Our goal here is a formation energy of -0.10 eV/atom for AlGa3In2As6 (Cm), within 0.02 eV/atom. We vary the share of Ga replaced by B and calculate each setting with PBEsol in Quantum ESPRESSO. Here the calculations cover 0, 33.3, 66.7 and 100 % and no other settings.

At 0 %, our first calculation gives -0.28 eV/atom. Starting at an end of the range, we get a value that is too low. That leaves one direction to search in. 33.3 % comes next and gives -0.14 eV/atom. The value moves toward the target without reaching it. We step further to 100 % and get 0.10 eV/atom. The results at 33.3 % and 100 % lie on either side of the target, so we pick 66.7 % in between and get -0.04 eV/atom. The results for the neighbouring settings 33.3 % and 66.7 % straddle -0.10 eV/atom, but neither comes within the tolerance. 33.3 % is the closer of the two and gives -0.14 eV/atom. Joining the two results with a straight line, we reach -0.10 eV/atom at about 47 %.